For MoS2 (R3m), the number of layers is sought at which the minimum direct gap equals 1.63 eV to within 0.02 eV. The runs use LDA in Quantum ESPRESSO. The structures entering these calculations are those obtained earlier by relaxation with PBE+D3(BJ). Calculations can be done at 1, 2, 3 and 5 layers and at no other setting.

The search begins at 1 layer, with a result of 1.78 eV.
A value that is too high at the outermost setting leaves a single direction open. The search therefore continues with 3 layers and obtains 1.62 eV.
This agrees with 1.63 eV to within the tolerance, and the search is complete.